**Screening crystals that contain niobium by bulk modulus**

There are 12 candidates, all crystals that contain niobium. The goal is a bulk modulus of 267 GPa, with a tolerance of 5 GPa. Calculations use PET-OMat-S in UPET 0.3.1, one crystal at a time. Each candidate has a formation energy from earlier calculations. These are listed below.

<table>
<tr><th>candidate</th><th>formation energy (eV/atom)</th></tr>
<tr><td>TiNbAl2Ru4 (R-3m)</td><td>-0.69</td></tr>
<tr><td>Nb4V2C3N3 (C2/m)</td><td>-0.72</td></tr>
<tr><td>TaNbN (P3m1)</td><td>-0.82</td></tr>
<tr><td>TaNbAl4Co6 (Pmm2)</td><td>-0.42</td></tr>
<tr><td>HfTaNb2C4 (R3m)</td><td>-0.70</td></tr>
<tr><td>NbRu2 (cubic Laves)</td><td>-0.01</td></tr>
<tr><td>Ta3Nb4W (Pmmm)</td><td>0.01</td></tr>
<tr><td>HfNb2CN2 (P3m1)</td><td>-1.05</td></tr>
<tr><td>NbInBi (Cc)</td><td>0.05</td></tr>
<tr><td>Ti3NbSi4 (Pmm2)</td><td>-0.46</td></tr>
<tr><td>Ta3NbSi4C8 (I-4m2)</td><td>0.17</td></tr>
<tr><td>Ti2TaNbSi4 (Pmmm)</td><td>-0.39</td></tr>
</table>

Earlier results for crystals that contain niobium show a trend. Those with a higher formation energy mostly have a lower bulk modulus. This guides the choice.

1. The first candidate is Ti3NbSi4. Its bulk modulus comes out at 141 GPa.
2. Too low. HfNb2CN2, with a lower formation energy of -1.05 eV/atom, comes next. It yields 266 GPa.

This is the crystal that was looked for. The search took two runs.